**Adjusting pressure to obtain a given mean nearest-neighbour distance for NiCuAgSn (R3m)**

For NiCuAgSn (R3m), we seek the pressure that brings the mean nearest-neighbour distance to 2.52 Å, allowing a deviation of 0.01 Å. The values come from unnamed-code calculations with r2SCAN. Calculations are available at 0, 5, 10 and 20 GPa and at no other settings.

A first calculation is made at 20 GPa and returns 2.49 Å.

With the current result too low, the next step follows from the fact that pressure usually brings the atoms closer together. That step is 10 GPa, and its value is 2.52 Å.

With this result inside the tolerance, the search stops here, having taken two runs.